The search described here concerns the thickness of a film with (110) faces at which the mean nearest-neighbour distance of Co (fcc) attains 2.333 Å, allowing a deviation of 0.003 Å. It relies on calculations with PET-OMat-S, run in UPET. Calculations can be performed only at the following settings: 3.7, 4.9, 6.1 and 7.4 Å.

The starting point is 4.9 Å, which gives 2.388 Å. The value exceeds the target, but one run gives no indication of the direction to take. A second run at 7.4 Å gives 2.391 Å. The previous run departed further from the target. The search accordingly continues at 3.7 Å, in the opposite direction, and returns 2.334 Å. This value lies within the tolerance, and the search concludes.